### Selecting from crystals that contain lanthanum by volume per atom

Which of these 14 crystals that contain lanthanum has a volume per atom of 20.69 Å³, within 0.50 Å³? We calculate the volume per atom with r2SCAN in the unnamed code, one candidate at a time. For every candidate we already know the mean atomic mass, as the following table shows.

```
candidate	mean atomic mass (u)
La4BiSb3 (Pm-3m)	141
LaInO (P4/nmm)	90
La2C2SO (Cm)	58
La2Sc2Ga2InN7 (Imm2)	51
LaAl3Pt (I4mm)	83
LaPtSb (P-6m2)	152
LaLuRh6B4 (P6/mmm)	81
Ba2LaTaO6 (P4/mmm)	69
La2RuSbO6 (Fm-3m)	60
KLaTi2O6 (Fm-3m)	37
LaNbS4 (I4_1/a)	60
La2NiSiS6 (P4/mmm)	56
CaLaAgTeO6 (F-43m)	51
LiLa2MgAg4 (P4/mmm)	93
```

Earlier results for crystals that contain lanthanum show that those with a higher mean atomic mass mostly have a larger volume per atom. We use this to guide the choice.

For CaLaAgTeO6, our first candidate, the calculation gives 14.01 Å³. That is too low, so we turn to a crystal with a higher mean atomic mass: LaLuRh6B4, with 81 u. It gives 13.28 Å³. Here the rule of thumb fails: LaLuRh6B4 takes us further from the target. The mean atomic mass alone does not decide the result, but we continue. To bring the result up, we pick a crystal with a higher mean atomic mass, namely La4BiSb3 at 141 u. The calculation gives 35.72 Å³. A straight line through the last two results puts the target at a mean atomic mass of about 101 u. Of the candidates left, LiLa2MgAg4 comes nearest, with 93 u, and it gives 23.61 Å³. Fitting a straight line through the last two points, we aim for a mean atomic mass of about 81 u. That leads us to LaAl3Pt (83 u), which gives 20.41 Å³. The calculation for LaAl3Pt gives 20.41 Å³, which meets the target. In all, the search took five runs.